### A target volume per atom among crystals that contain indium

Among 15 crystals that contain indium, I searched for one whose volume per atom is 9.3 Å³ to within 0.8 Å³. Each candidate was calculated separately with PBEsol in Quantum ESPRESSO 7.5. The table below lists the mean atomic mass of each candidate, which was already known.

```
candidate          mean atomic mass (u)
Rb2NaInF6 (Fm-3m)                    42
InPt2Ir (P4/mmm)                    174
V3InN4 (Pm-3m)                       40
NaInO (P4/mmm)                       51
Sr2TaInO6 (Fm-3m)                    57
ScAlInN3 (Imm2)                      38
In2SbP (R-3m)                        96
In2Ni (I4/mcm)                       96
InW3 (Fm-3m)                        167
Sc2InN3 (I4/mmm)                     41
ScAl2InN4 (R3m)                      34
In4PN3 (Pm)                          67
Al2InAsP2 (P3m1)                     51
BaInP (I4_1md)                       94
In2IBr (C2/m)                       109
```

Earlier results for crystals that contain indium link the two properties: a higher mean atomic mass mostly means a larger volume per atom. I pick the candidate accordingly.

My first calculation was for In2SbP. It gave 23.8 Å³. Since the value exceeds the target, I took ScAl2InN4, whose mean atomic mass is lower at 34 u. The result was 10.1 Å³. This crystal is the one I was looking for.